My aim is a crystal among 16 crystals of four elements with an effective hole mass of 0.82 mₑ, give or take 0.07 mₑ. I run LAK calculations in VASP 6.6.1 for one candidate after another. Before these calculations, the structures had been relaxed with r2SCAN.

For each candidate, the band gap from earlier calculations is listed below.

| candidate | band gap (eV) |
|---|---|
| Rb2AgSbBr6 (Fm-3m) | 1.28 |
| ZnAlSbTe (R3m) | 1.86 |
| HfPt2SnS8 (C2/c) | 1.29 |
| Lu2YScO6 (R3) | 4.65 |
| NaHf2FeO6 (Amm2) | 1.23 |
| AlGaIn4N6 (Cm) | 1.14 |
| Al3In2Sb2As3 (R3m) | 0.30 |
| K2AuSbCl6 (Fm-3m) | 0.57 |
| LaLuSc2O6 (P-3m1) | 3.61 |
| AlGaInP3 (P3m1) | 1.98 |
| CaMgHN (C2) | 2.85 |
| Mg4Si3GeN8 (P1) | 4.78 |
| WSiSn2O8 (R3m) | 2.31 |
| ZrAl2PbO6 (I-42m) | 2.34 |
| In4GeP2Te (I-42m) | 0.67 |
| AlGaSb4N6 (Cm) | 1.47 |

I used a trend from earlier results for crystals of four elements. Those with a larger band gap mostly also have a larger effective hole mass.

Starting with LaLuSc2O6, I get 2.05 mₑ for the effective hole mass. Above target, so the next candidate is ZnAlSbTe, with a smaller band gap of 1.86 eV. It gives 0.22 mₑ. Drawing a straight line through the two latest results suggests a band gap of roughly 2.43 eV. The closest remaining crystal is ZrAl2PbO6, at 2.34 eV, which yields 0.80 mₑ. I therefore ended the search here, since this is the crystal I set out to find.